Which strain along [111] under uniaxial stress brings the volume per atom of Al2Au (antifluorite) to 18.028 Å³ within 0.008 Å³? PBEsol runs in the unnamed code decide it. Choice of setting is restricted to -1, -0.5, 0, +0.5 and +1 %.

Run 1, at −0.5 %, gives 17.988 Å³.

Because stretching a crystal usually gives it more volume and the current value is too low, +0.5 % is tried next. It gives 18.065 Å³.

By a linear estimate the target lies at about +0.02 %. Next run at 0 %, the nearest setting: 18.027 Å³.

That meets the target of 18.028 Å³ within tolerance after three runs. Search complete.